Using PBE in SIESTA, we search for the pressure that gives Na2HgGeO4 (Pmm2) a density of 6.570 g/cm³, within a tolerance of 0.020 g/cm³. Calculations can be done at 0, 1.5, 3 and 4.5 GPa and at no other settings.

Our first calculation is at 0 GPa, and it gives 6.343 g/cm³. The current value is too low. From physics, pressure raises the density, so the search moves on to 3 GPa. The result is 6.558 g/cm³. This is within the tolerance, and no further runs are needed.